**Screening crystals of four elements for a given density**

Among 9 crystals of four elements, we look for a density of 11.0 g/cm³ within 0.3 g/cm³, calculating one candidate after another with PET-OMAD-S in UPET 0.3.1. We start from the mean atomic mass of each candidate, already available and shown below.

| candidate | mean atomic mass (u) |
|---|---|
| TaNb4VN6 (Amm2) | 57.3 |
| AlIn3As2P2 (R3m) | 72.9 |
| Ta2Nb2AsN3 (C2) | 83.1 |
| MgZn4GaOs2 (R-3m) | 92.0 |
| ZnGa4As4S (R3m) | 67.6 |
| Zr2Nb3C2N3 (Cm) | 52.7 |
| Al2GaIn2P5 (Cm) | 50.8 |
| RbYCdN2 (P222) | 63.0 |
| Zn3Hg2SeS4 (R3m) | 80.5 |

Earlier results for crystals of four elements show that those with a higher mean atomic mass mostly have a higher density. This guides the choice of candidates.

The first candidate is Al2GaIn2P5, and its density comes out as 3.8 g/cm³. To raise the value, the next candidate has a higher mean atomic mass. This is Ta2Nb2AsN3 at 83.1 u, giving 11.0 g/cm³. This is within the tolerance, so this crystal is the one sought.